# Finding the biaxial strain in the (010) plane that gives MgZnSeS (Pmm2) the desired phonon-limited hole mobility at 300 K normal to the strained plane

The search described below seeks the biaxial strain in the (010) plane at which MgZnSeS (Pmm2) has a phonon-limited hole mobility at 300 K normal to the strained plane of 80.18 cm²/(V s), within 3.00 cm²/(V s), with every run done with PBEsol in Quantum ESPRESSO 7.5. The mobility also draws on other calculations: HSE06 bands from VASP, and GGA electron–phonon couplings from Quantum ESPRESSO. Runs are available at 0, +0.8, +1.6 and +2.4 % and at no other settings, which means the setting in question can only be one of these.

The search begins at 0 %, where the result is 16.36 cm²/(V s). The first run sat at one end of the available settings, and its value came out too low. That left settings on one side only, so the search moved to +1.6 %, which gave 74.27 cm²/(V s). Continuing in the same direction, the next run at +2.4 % gives 81.72 cm²/(V s). After three runs, the setting +2.4 % gives 81.72 cm²/(V s) and thus meets the target of 80.18 cm²/(V s).